At what pressure does the density of TaAlCoRu (P4mm) reach 11.31 g/cm³ within 0.01 g/cm³? Runs with PBEsol in the unnamed code settle this. Calculations are available only at 0, 2, 4 and 6 GPa, so the answer must be chosen from these settings.

A first calculation at 4 GPa yields 11.41 g/cm³. It is known that pressure raises the density. The present value is too high, so the search moves to 2 GPa and obtains 11.31 g/cm³. The target of 11.31 g/cm³ is thereby reached within the tolerance, after two runs in total.